We have been working through 11 crystals of space group Cmm2 to find one with a density of states near the Fermi level of 0.69 states/eV per atom, within 0.02 states/eV per atom, by calculating the density of states near the Fermi level of each candidate in turn with PBEsol in GPAW. The geometries entering these calculations come from an earlier relaxation with r2SCAN.

The table below gives the mean atomic mass of each candidate, which was known before the search began.

```
candidate   mean atomic mass (u)
TiTaNbMo3                  101.6
Si5Sn2Pb                    73.1
Si5GePb2                    78.4
Si5GeC2                     29.6
Si3Ge2PbC2                  57.6
Hf3Ge2PbC2                 114.0
Mo3Ge2PbC2                  83.0
Ta3Ge2PbC2                 114.9
Cu3AsSe2S2                  61.0
Zr3TaGe2C2                  78.0
Zr3Ge2PbC2                  81.3
```

Within crystals of space group Cmm2, earlier results show the mean atomic mass and the density of states near the Fermi level rising together for the most part, with a higher mean atomic mass mostly meaning a higher density of states near the Fermi level, and this informed the order of the search.

For Cu3AsSe2S2, the first candidate, the density of states near the Fermi level turned out to be 0.26 states/eV per atom. As that fell short of the target, TiTaNbMo3 followed, a crystal with a higher mean atomic mass (101.6 u), and it gave 0.97 states/eV per atom. From a linear estimate based on the last two results we expected the target near a mean atomic mass of 85.6 u, so we took Mo3Ge2PbC2, the closest remaining candidate at 83.0 u, and obtained 0.69 states/eV per atom. The search therefore stopped with this crystal as the one being looked for.